The bulk modulus of BAs (zinc blende) as a function of biaxial strain in the (110) plane

Calculations with PBEsol, done in Quantum ESPRESSO, are used to find the biaxial strain in the (110) plane at which the bulk modulus of BAs (zinc blende) comes to 128.06 GPa, within a tolerance of 2.00 GPa. For reference, the available settings are -1.2, 0, +1.2 and +2.4 %, and no others.

The first run, at 0 %, gives 140.93 GPa. With the value too high and only one point so far, we add a run at −1.2 %, which gives 152.93 GPa. From the last two runs, a linear estimate gives roughly +1.3 %. The next run is at +1.2 %, the nearest available setting, with a result of 129.31 GPa. This lies within the tolerance, so the search ends after three runs.

Below, the runs described in this text are set out in the order they were done.

```
strain (%)  bulk modulus (GPa)
0                       140.93
−1.2                    152.93
1.2                     129.31
```